Choosing the biaxial strain in its plane to tune the film height of BiSb3Te6 (single layer)

Using UPET and PET-OMat-S, we sought the biaxial strain in its plane at which the film height of BiSb3Te6 (single layer) comes to 7.09 Å, with a tolerance of 0.01 Å. No setting other than 0, +1, +2 and +3 % can be run.

The first run, at 0 %, gives 7.33 Å. Since the first run was already at an end of the range and came out too high, all remaining settings lie on one side. +1 % is next and gives 7.25 Å. From a straight line through the last two runs, the estimate is +3.0 %. The run at +3 %, nearest to it, gives 7.09 Å. This lies close enough to the target of 7.09 Å, and the search is complete after three runs.